For ZrS2 (single layer), the biaxial strain in its plane that gives a maximum zone-centre phonon frequency without LO shift of 346.0 cm⁻¹, within 1.0 cm⁻¹, is sought with r2SCAN calculations in VASP. Runs can be made at -1.5, -0.75, 0, +0.75 and +1.5 % and at no other settings.

At -0.75 %, the result is 354.2 cm⁻¹. This is above the target. To find the direction, a second run follows at 0 %, giving 349.9 cm⁻¹. A straight line through the last two runs reaches the target at about +0.68 %. The nearest available setting, +0.75 %, gives 343.4 cm⁻¹. The target of 346.0 cm⁻¹ lies between the results for 0 % and +0.75 %, the two neighbouring settings, and is matched by neither within tolerance, so no setting is found. +0.75 % is closest, with 343.4 cm⁻¹. A linear estimate between them gives about +0.45 %.

Run log, in the order the calculations were made:

| strain (%) | max. phonon at Γ, no LO shift (cm⁻¹) |
|---|---|
| -0.75 | 354.2 |
| 0 | 349.9 |
| 0.75 | 343.4 |